# Search over biaxial strain in the (001) plane for a chosen maximum zone-centre phonon frequency without LO shift in ZnPbO2 (P4/nmm)

Aim: find the biaxial strain in the (001) plane at which ZnPbO2 (P4/nmm) has a maximum zone-centre phonon frequency without LO shift of 434.94 cm⁻¹, within 4.00 cm⁻¹. Calculations with PBE+D3(BJ) in CP2K 2026.2. Settings that can be run are limited to 0, +1, +2 and +3 %.

The first calculation, at +2 %, yields 464.24 cm⁻¹. Too high. One run does not show which way to go, so a second run at +1 %: 491.15 cm⁻¹. A straight line through the last two runs reaches the target at about +3.1 %. Nearest available setting +3 %: 434.65 cm⁻¹. The target was 434.94 cm⁻¹, and this result is within tolerance. Done.